Matching a wanted density within crystals that contain nickel

Among 9 crystals that contain nickel, I looked for one with a density of 9.75 g/cm³, within 0.20 g/cm³. I calculated the density with PBE in VASP, one candidate at a time.

I already had the mean atomic mass of each candidate. The list follows.

```
candidate      structure  mean atomic mass (u)
CoNi3Pt4            P4mm                126.92
La2NiO4           I4/mmm                 57.22
NiAg2PtMo4          Pmm2                106.66
CoNiC2O6             R-3                 23.76
NiBi4             P4/nbm                178.92
BaNiSnTe4            I-4                117.88
Ni2PbAs2H2O10       C2/m                 37.44
Fe3NiO4            Pm-3m                 36.28
In2CoNiCu2         P-6m2                 79.06
```

In my earlier results for crystals that contain nickel, those with a higher mean atomic mass mostly also have a higher density. I used this to guide the choice, but only within crystals that contain nickel. First I calculated Ni2PbAs2H2O10 and got 5.37 g/cm³. Too low. I picked NiAg2PtMo4 next, with a higher mean atomic mass of 106.66 u, and obtained 11.53 g/cm³. Following a straight line through the last two results leads to a mean atomic mass of about 86.66 u. I ran In2CoNiCu2, the nearest remaining candidate at 79.06 u, and obtained 8.91 g/cm³. The search ended with no crystal found. From the rule I followed and the values collected so far, I expected the mean atomic mass of the wanted crystal to fall between 79.06 u and 106.66 u. No candidate left untried has a mean atomic mass in that interval. Of the crystals I did compute, In2CoNiCu2 came closest, with 8.91 g/cm³.